Setting the lattice parameter b of TiSO5 (Pnma) by adjustment of pressure

Calculations with MACE-MPA-0+D3(BJ) in MACE are used to find the pressure that brings the lattice parameter b of TiSO5 (Pnma) to 5.2282 Å within 0.0050 Å. Only the following settings can be evaluated: 0, 1.5, 3, 4.5 and 6 GPa.

An initial run is made at 0 GPa and gives 5.2938 Å. With the result too high, the next setting is chosen on the side indicated by physics: pressure usually shortens the lattice parameters. The run at 3 GPa returns 5.2299 Å. The result is close enough to the target, and the search stops after two runs.